Aim: among 9 selenium-doped crystals, find one with a change in volume per atom of −1.3 %, within 0.3 %. Candidates are calculated one by one with PBEsol in the unnamed plane-wave code. Each candidate's distance to the site's neighbours, taken from earlier calculations:

\begin{tabular}{lrrr}
\hline
candidate & crystal structure & defect & mean distance to neighbours (Å) \\
\hline
RuS2 & Pa-3 & Se-doped, cell of 48 atoms & 2.367 \\
Ni2SiO4 & spinel & Se-doped, cell of 28 atoms & 2.216 \\
MgO & rock salt & Se-doped, cell of 54 atoms & 2.290 \\
Cu2ZnSnS4 & I-4 & Se-doped, cell of 40 atoms & 2.468 \\
AgInTe2 & I-42d & Se-doped, cell of 32 atoms & 2.640 \\
GaTe & rock salt & Se-doped, cell of 32 atoms & 2.802 \\
MgWO4 & P2/c & Se-doped, cell of 24 atoms & 2.300 \\
MgSiO3 & Pnma & Se-doped, cell of 40 atoms & 2.280 \\
InSb & Cmcm & Se-doped, cell of 24 atoms & 2.980 \\
\hline
\end{tabular}

For selenium-doped crystals, earlier results suggest that the change in volume per atom is mostly smaller where the distance to the site's neighbours is larger, so the choice follows the distance to the site's neighbours. The first candidate, Se-doped RuS2, gives 0.6 %. To come down, the next choice is Se-doped Cu2ZnSnS4, whose distance to the site's neighbours of 2.468 Å is larger. It gives −0.1 %. A straight line through the two latest results reaches the target at a distance to the site's neighbours of about 2.641 Å. Next is Se-doped AgInTe2, the closest left at 2.640 Å, giving −1.2 %. This crystal fits the target, so the search stops here.